## Adjusting biaxial strain in the (100) plane to set the density of SiGe (C2/m)

The aim was a density of 3.97 g/cm³ for SiGe (C2/m), with a tolerance of 0.01 g/cm³, reached by varying the biaxial strain in the (100) plane. All runs were done in LAMMPS at the Tersoff level. Runs were available for -1.5, -0.75, 0, +0.75 and +1.5 %, and only for these.

Starting at +1.5 %, the calculation returned 3.85 g/cm³.

0 % was run next and gave 3.93 g/cm³. It lay on the side indicated by physics, since stretching a crystal usually lowers its density and the value so far had been too low.

Taking a straight line through the previous two runs, the target lay at about -0.75 %. -0.75 % was the nearest setting available and gave 3.97 g/cm³.

Since this met the target within the tolerance, the search was complete after three runs.